The question is this. At which biaxial strain in the (001) plane does the minimum direct gap of Pb5Te4S (I4/mmm) reach 0.586 eV, within 0.010 eV? Calculations with PBE in SIESTA will answer it. The choice of setting is limited. A run can be made at -1.5, -0.75, 0, +0.75 and +1.5 % only.

The first run, at 0 %, gives 0.543 eV. The value is below the target. The direction to move is not yet known, so we try +1.5 %. The result is 0.623 eV. Drawing a straight line through the last two points, we expect the target near +0.81 %. The run at +0.75 %, the nearest setting, gives 0.586 eV. The target of 0.586 eV is thus met. The search required three runs.